The search covers 13 crystals that contain lithium. Sought: a minimum direct gap of 2.519 eV within 0.200 eV, calculated with LDA in FLEUR MaX-R8.1, one candidate per run. All structures had been relaxed with PBEsol prior to the calculations. Known in advance for all candidates: the mean atomic mass.

```
candidate                  mean atomic mass (u)
BaLiAs (P6_3/mmc)                            73
LiTaO3 (P4/mbm)                              47
NaLi5Sb2 (P3m1)                              38
BaLiF3 (cubic perovskite)                    40
LiBr (wurtzite)                              43
LiTaO3 (R3c)                                 47
Li2AlGaO4 (C2/m)                             22
NaLi5P2 (P3m1)                               15
LiInTe2 (I-42d)                              94
LiF (rock salt)                              13
LiZnAlF6 (P312)                              24
Li4YTaO6 (C2)                                33
LiTaO3 (Cmcm)                                47
```

Among crystals that contain lithium, those with a higher mean atomic mass have mostly had a smaller minimum direct gap in earlier results. The choice follows this trend.

Starting with Li2AlGaO4, the minimum direct gap comes out as 5.009 eV.

A higher mean atomic mass should lower the result. Candidate LiTaO3 (P4/mbm) (47 u) gives 2.644 eV.

The target was 2.519 eV, and this crystal meets it. Search stopped after two runs.